The question is at which strain along [001] under uniaxial stress the mean nearest-neighbour distance of CdO (rock salt) reaches 2.318 Å, within 0.001 Å. I answer it with LDA calculations in Quantum ESPRESSO. I can run the calculations at 0, +0.75, +1.5 and +2.25 % and at no other settings.

The first run, at 0 %, gives 2.324 Å. The first run was made at an extreme of the available settings, and the value obtained was too high. Only the settings on one side therefore remain, and +0.75 % is taken next. It gives 2.318 Å. That result is close enough to 2.318 Å, and the search ends after two runs.